The aim is to find, among 9 crystals that contain tungsten, a crystal with a longitudinal speed of sound of 2.4 km/s within 0.1 km/s. Candidates are calculated one after another with PET-MAD-S 1.6 in UPET. Earlier calculations give the mean nearest-neighbour distance for every candidate, as shown in the table.

```
candidate,structure,mean nearest-neighbour distance (Å)
VWCN,R3m,2.075
ZrWC,P3m1,2.190
Ti3W2MoSi3,I4mm,2.639
AlWCN,P3m1,1.954
TiTaVWC2,Pm,2.097
WO3,P6/mmm,1.899
W3MoO12,P4/mmm,1.895
Cs2WCl6,Fm-3m,2.656
WMoO6,P4/nmm,1.801
```

Earlier results indicate that, for crystals that contain tungsten, the longitudinal speed of sound is mostly lower where the mean nearest-neighbour distance is larger. The choice of candidates follows this pattern. For ZrWC, the first candidate, the calculated longitudinal speed of sound is 5.1 km/s. The result lies above the target. The next candidate therefore has a larger mean nearest-neighbour distance: Cs2WCl6, at 2.656 Å, which gives 2.4 km/s. With this result, the search has found its crystal after two runs.